A maximum zone-centre phonon frequency without LO shift to order: choosing from crystals of space group Cm

Among 10 crystals of space group Cm, I looked for a maximum zone-centre phonon frequency without LO shift of 643.0 cm⁻¹ to within 40.0 cm⁻¹, calculating one candidate at a time with PET-MAD-S 1.6+D3(BJ) in UPET.

The table below lists the mean nearest-neighbour distance for every candidate, taken from earlier calculations.

| candidate | mean nearest-neighbour distance (Å) |
|---|---|
| InB5PN5 | 1.5433 |
| GaB5PN5 | 1.5173 |
| W4Se5O3 | 2.2357 |
| AlB5PN5 | 1.5154 |
| Sc2GaIn3N6 | 2.2034 |
| InB7N8 | 1.4883 |
| Sc3AlInN5 | 2.1264 |
| Al4SbAs2P | 2.4333 |
| AsP5 | 2.2420 |
| BiSb3Te4Se2 | 2.9638 |

For crystals of space group Cm, earlier results show a clear tendency: a larger mean nearest-neighbour distance mostly comes with a lower maximum zone-centre phonon frequency without LO shift. I let this guide the choice. The search opens with InB7N8, whose maximum zone-centre phonon frequency without LO shift turns out to be 1452.6 cm⁻¹. The value is too high, so the next candidate has a larger mean nearest-neighbour distance: AsP5, at 2.2420 Å, giving 434.7 cm⁻¹. By a straight line through the last two points, the target should lie at a mean nearest-neighbour distance near 2.0878 Å. I chose Sc3AlInN5 (2.1264 Å) and got 626.9 cm⁻¹. This is the crystal I was looking for, and the search ends after three runs.